The aim is to find the strain along [110] under uniaxial stress at which ZnS (zinc blende) attains a lattice thermal conductivity at 300 K of 36 W/(m K) (tolerance 1 W/(m K)). Calculations with PET-MAD-S 1.6 in UPET are used to answer this. Calculations are available only at the following settings: 0, +1, +2 and +3 %.

At 0 %, the initial calculation yields 45 W/(m K). An extreme setting was used for the first run, and the resulting value exceeded the target. The remaining settings all lie on one side of it. Of these, +2 % came next and gave 36 W/(m K). The target is thereby reached within the tolerance, which ends the search after a total of two runs.